Our task is to find the strain along [010] under uniaxial stress at which Si5GeN8 (Pm) has a density of 3.57 g/cm³, within 0.01 g/cm³. We shall do this by running PET-MAD-S 1.6 calculations in UPET. Runs are possible at -1.5, 0, +1.5 and +3 %, and at no other settings in between or beyond these.

The first run, at 0 %, gives 3.60 g/cm³. With the value currently too high, we can use the fact that stretching a crystal usually lowers its density. This points us to +3 %, which gives 3.54 g/cm³. A straight line through the last two runs reaches the target at about +1.5 %. The nearest setting available is +1.5 %, which gives 3.57 g/cm³. This is near enough to 3.57 g/cm³, so we stop after three runs.

To sum up, the following table gathers the runs described so far, listed in the order in which they were done.

| strain (%) | density (g/cm³) |
|---|---|
| 0 | 3.60 |
| 3 | 3.54 |
| 1.5 | 3.57 |